For TaWSe4 (P-6m2), the biaxial strain in the (0001) plane is changed until the density is 8.599 g/cm³, within 0.030 g/cm³. All runs are done with rev-vdW-DF2 in VASP 6.6.1. Only the values 0, +1.5, +3 and +4.5 % can be sampled in the calculations.

We start at 0 %. The result is 8.831 g/cm³. The value so far is too high. We know that stretching a crystal usually lowers its density. The next run therefore used +1.5 %. It gave 8.618 g/cm³. The result is within the tolerance, so the search stops. In total we made two runs.